Runs with r2SCAN in GPAW are used to find a crystal with a density of states near the Fermi level of 0.30 states/eV per atom, within 0.03 states/eV per atom. There are 13 crystals that contain niobium to choose from, and they are calculated one at a time.

The mean atomic mass is known for all candidates. The table lists it.

| candidate | structure | mean atomic mass (u) |
|---|---|---|
| NbAlRhRu | P4mm | 81 |
| NbW | Amm2 | 138 |
| Ta4Nb2N3 | Cm | 106 |
| NbAl6W2 | C222 | 69 |
| NbS | I4_1md | 62 |
| Nb2BC | R-3m | 52 |
| SrNbO3 | cubic perovskite | 46 |
| ZrNbC2 | P4/mmm | 52 |
| Nb3In | Pm-3n | 98 |
| Nb2RuN3 | P-3m1 | 55 |
| Ta2NbW3 | Cmmm | 168 |
| NbGe | zinc blende | 83 |
| Hf2NbN3 | I4/mmm | 82 |

For crystals that contain niobium, earlier results link mean atomic mass and density of states near the Fermi level. A higher value of one mostly comes with a higher value of the other. The choice of candidates follows this. The first candidate is SrNbO3. Its density of states near the Fermi level comes out as 0.24 states/eV per atom. This result is too low. A crystal with a higher mean atomic mass is therefore next. This is ZrNbC2, with a mean atomic mass of 52 u. It gives 0.30 states/eV per atom. At 0.30 states/eV per atom, ZrNbC2 is within the tolerance. The search stops here.